The goal is a mean nearest-neighbour distance of 2.92 Å for CaGa5 (F-43m), give or take 0.01 Å. The question is what pressure gets there. We use PBE calculations in GPAW to find out. Runs were possible at a fixed set of settings only. These were 0, 0.5, 1 and 2 GPa.

The first run is at 0.5 GPa. It gives 2.95 Å. The current value is too high. Here the physics helps, since pressure usually brings the atoms closer together. The next setting is therefore 1 GPa. It gives 2.94 Å.

Draw a straight line through the last two points. It reaches the target near 2.00 GPa. At 2 GPa, the nearest option, the result is 2.92 Å. The value is within the tolerance. No further runs are needed.